Which share of Al replaced by Ga brings the lattice parameter a of Al3InSb4 (P-43m) to 6.2266 Å, give or take 0.0020 Å? The calculations below, done with r2SCAN in GPAW, settle it. Keep in mind that calculations could only be done for 0, 33.3, 66.7 and 100 %.

A first run at 0 % yields 6.2576 Å. With the first run at the end of the range already too high, the search could only move one way. Running 33.3 % gave 6.2478 Å. Still short of the target after a step the right way, so the run goes on to 66.7 %. It gives 6.2375 Å. Continuing in the same direction to 100 % gives 6.2268 Å. Close enough: the result is within tolerance, and four runs were needed in total.